### A search of crystals that contain zirconium for a prescribed effective electron mass

Calculations with r2SCAN in VASP are made, one candidate after another, to find which of 10 crystals that contain zirconium reaches an effective electron mass of 0.568 mₑ within 0.020 mₑ. Structural relaxation preceded these calculations and was carried out with PBE+D3(BJ). The minimum direct gap of each candidate, known from earlier calculations, is listed in the table below.

| candidate | minimum direct gap (eV) |
|---|---|
| ZrTiN2Cl2 (P2/m) | 1.89 |
| Zr4HfSe5S5 (P3m1) | 0.99 |
| ZrTe2O8 (P-3m1) | 3.20 |
| Zr2Hf2Se5S3 (P3m1) | 1.23 |
| Zr2BrN2Cl (R3m) | 2.41 |
| ZrNCl (R-3m) | 2.46 |
| ZrPtS4 (P2/m) | 1.04 |
| Zr2SeS3 (P3m1) | 1.33 |
| ZrAsBr (P3m1) | 1.86 |
| Zr4Se3S5 (P3m1) | 0.93 |

Among crystals that contain zirconium, a larger minimum direct gap has generally gone together with a larger effective electron mass in earlier results, and the search makes use of this.

1. ZrNCl is calculated first and gives 0.806 mₑ.
2. As the result exceeds the target, the next candidate should have a smaller minimum direct gap. ZrAsBr, with 1.86 eV, gives 0.866 mₑ.
3. The result for ZrAsBr moved away from the target, contrary to the rule of thumb. The minimum direct gap is therefore not the only factor, and the search continues. Being too high, this result points to a crystal with a smaller minimum direct gap. The choice falls on Zr4Se3S5 (0.93 eV), which yields 0.544 mₑ.
4. A straight line through the last two results places the target at a minimum direct gap of about 1.00 eV. Of the remaining candidates, Zr4HfSe5S5 comes nearest (0.99 eV), and it gives 0.574 mₑ.

Since this result is within the tolerance, the crystal in question is the one looked for.